### Selecting among crystals that contain cadmium by effective electron mass

The candidates are 12 crystals that contain cadmium, and the target is an effective electron mass of 0.153 mₑ, within 0.008 mₑ. Calculations with GLLB-SC in GPAW treat them one at a time. All structures were first relaxed with r2SCAN and then used for these calculations.

The following table collects the band gap of each candidate from earlier calculations.

| candidate | structure | band gap (eV) |
|---|---|---|
| Zn3CdHg2S6 | P1 | 1.94 |
| CdPbSe2 | I4/mcm | 0.61 |
| MgZnCdHgTe4 | Aem2 | 1.39 |
| Mg2Zn2Cd4Te5Se3 | Pm | 1.50 |
| MgZnCd4S6 | P3m1 | 2.75 |
| Mg5CdSe4S2 | Cm | 4.55 |
| CdPbSe2 | P3m1 | 2.05 |
| Cd2SiGeAs4 | I-4 | 0.56 |
| Y2CdS4 | spinel | 2.52 |
| Mg3CdTeS3 | P3m1 | 2.16 |
| MgCdHgTe3 | Imm2 | 1.30 |
| MgCdHgTe3 | P3m1 | 0.84 |

Earlier results for crystals that contain cadmium show that those with a larger band gap mostly have a larger effective electron mass, and this guides the choice of candidates.

Calculation starts with CdPbSe2 (P3m1), whose effective electron mass comes out at 0.402 mₑ.

This is too high, so a crystal with a smaller band gap is next: Cd2SiGeAs4, with 0.56 eV. It gives 0.038 mₑ.

A linear estimate from the last two results places the target near a band gap of 1.03 eV. The closest remaining candidate is MgCdHgTe3 (P3m1) (0.84 eV), which yields 0.068 mₑ.

From a linear estimate, the target should correspond to a band gap of about 1.63 eV. Next is Mg2Zn2Cd4Te5Se3, whose band gap of 1.50 eV is nearest to that, giving 0.124 mₑ.

Joining the last two points by a straight line gives about 1.84 eV as the band gap for the target. Among those left, Zn3CdHg2S6 at 1.94 eV is nearest, with a result of 0.153 mₑ.

This is the crystal that matches 0.153 mₑ, found after five runs.